We sought the strain along [110] under uniaxial stress at which the density of GaP (zinc blende) reaches 4.16 g/cm³ within 0.01 g/cm³, using r2SCAN0 calculations in VASP. Calculations are available only at the following settings: -2, -1, 0, +1 and +2 %.

We began at +2 %, which yields 4.14 g/cm³.
It is known that stretching a crystal usually lowers its density. As the value so far was too low, the search moved to 0 %, where the result was 4.19 g/cm³.
A straight line through the last two runs reaches the target at about +1.2 %. The nearest available setting, +1 %, gives 4.16 g/cm³.
The result is within the tolerance, so no further runs were required.

The calculations described above are listed in the following table in the order in which they were performed.

```
strain (%)	density (g/cm³)
2	4.14
0	4.19
1	4.16
```